### Strain along [0001] under uniaxial stress needed for the target transverse strain of Mg4SiGeO8 (P3m1)

Using r2SCAN in VASP, we search for the strain along [0001] under uniaxial stress at which the transverse strain of Mg4SiGeO8 (P3m1) equals 0.20 % within 0.04 %. At present, runs can be done only at -1.6, -0.8, +0.8 and +1.6 %.

Run 1 at +1.6 % gives -0.37 %. So far the result is too low, and a crystal that is stretched in one direction usually shrinks across it. The search therefore moves to -0.8 %, giving 0.20 %. This is within tolerance of the target, so the search ends.